Task: find which of 14 crystals that contain sodium has a band gap of 3.323 eV, within 0.300 eV. The band gap is calculated for one candidate at a time, with r2SCANh in VASP. Before these calculations, the structures were relaxed with PBE. The table lists the known mean atomic mass of each candidate.

| candidate | structure | mean atomic mass (u) |
|---|---|---|
| NaNbO3 | R-3 | 32.78 |
| NaTiTlF6 | F-43m | 43.25 |
| NaLuBiI | P4/mmm | 133.46 |
| Na4Cl3F | Pm-3m | 27.16 |
| NaLaBiI | P4/mmm | 124.44 |
| KNaTiF6 | F-43m | 24.88 |
| KNaTe2H2 | Pm | 53.22 |
| NaMnAs | P4/nmm | 50.95 |
| NaTaO3 | R-3 | 50.39 |
| NaVO3 | C2/c | 24.39 |
| NaF | rock salt | 20.99 |
| Na2TaNbO6 | R3 | 41.58 |
| Na2ClF | P4/mmm | 25.11 |
| NaLiCl2 | P4/mmm | 25.21 |

The choice follows a trend seen in earlier results. For crystals that contain sodium, those with a higher mean atomic mass mostly have a smaller band gap.

1. Run 1 is KNaTiF6. The band gap comes out at 6.401 eV.
2. Above target. Next candidate: KNaTe2H2, whose mean atomic mass is higher at 53.22 u. Result: 3.270 eV.

This crystal fits the target 3.323 eV. The search ends here, after two runs.